### Screening of crystals of space group Pmm2 that contain vanadium for a given bulk modulus

The question is which of 9 crystals of space group Pmm2 that contain vanadium has a bulk modulus of 60 GPa, within 6 GPa. The bulk modulus is calculated for one candidate at a time with PET-OMAD-S in UPET 0.3.1. Earlier calculations provide the mean nearest-neighbour distance for every candidate. These values are given in the following table.

\begin{tabular}{lr}
\hline
candidate & mean nearest-neighbour distance (Å) \\
\hline
Ta3VSi4 & 2.58 \\
VW3Si4 & 2.50 \\
VWN2 & 2.11 \\
Ta2NbVC4 & 2.16 \\
Li4Hf2TaV & 2.72 \\
VWGe2 & 2.54 \\
TiVGe2 & 2.62 \\
TiTa2VSi4 & 2.59 \\
HfVSiGe & 2.54 \\
\hline
\end{tabular}

Earlier results for crystals of space group Pmm2 that contain vanadium show that those with a larger mean nearest-neighbour distance mostly have a lower bulk modulus. This guides the choice of candidates.

1. The first crystal taken up is TiTa2VSi4, and its bulk modulus is found to be 173 GPa.
2. Because the result lies above the target, the choice falls on a crystal with a larger mean nearest-neighbour distance, namely Li4Hf2TaV (2.72 Å). The calculated value is 62 GPa.

The result matches the target of 60 GPa within the tolerance, so this crystal is the one sought, found after two runs.